Among 13 sheets that contain gallium, I looked for one with a minimum direct gap of 2.196 eV (within 0.060 eV), calculating candidates one by one with PBE+D3(BJ) in GPAW.

Earlier calculations provide the mean nearest-neighbour distance for every candidate, as shown in the following table.

| candidate | form | mean nearest-neighbour distance (Å) |
|---|---|---|
| Ga6TeSe5 | single layer | 2.483 |
| Ga4SeS3 | single layer | 2.377 |
| Ga3TeSe2 | single layer | 2.496 |
| Ga5InTe6 | 2 layers | 2.592 |
| GaSbSe2S | turned 180°, Se over Sb | 2.625 |
| GaInTeSe | turned 180°, Te over a hollow | 2.643 |
| GaS | turned 180°, S over S | 2.356 |
| GaInTe2 | 3 layers | 2.690 |
| Ga2Te2ICl | 3 layers | 2.483 |
| Ga2TeSe | parallel, Te over Ga | 2.518 |
| Ga3SeS2 | 2 layers | 2.381 |
| GaTe | parallel, Te over Te | 2.564 |
| AlGaCl6 | 2 layers | 2.342 |

Earlier results for sheets that contain gallium show that those with a larger mean nearest-neighbour distance mostly have a smaller minimum direct gap, and this is used to guide the choice of candidates. The first candidate is Ga5InTe6, with a calculated minimum direct gap of 1.234 eV. That is too low, so the next candidate should have a smaller mean nearest-neighbour distance: Ga2Te2ICl, at 2.483 Å. It gave 1.582 eV. Too low, so Ga3SeS2 was next, as its mean nearest-neighbour distance of 2.381 Å is smaller. The result was 1.796 eV. The value is too low. Moving to a smaller mean nearest-neighbour distance, the next candidate was AlGaCl6, with 2.342 Å, and it gave 3.876 eV. A linear estimate from the last two results points to a mean nearest-neighbour distance near 2.373 Å. The closest remaining candidate is Ga4SeS3, at 2.377 Å, which gives 2.377 eV. I have to report that the search did not turn up the crystal. From the data collected so far, and following the selection rule, its mean nearest-neighbour distance ought to lie between 2.377 Å and 2.381 Å. No candidate that has not yet been tried sits in that window. For reference, the closest result was 2.377 eV for Ga4SeS3.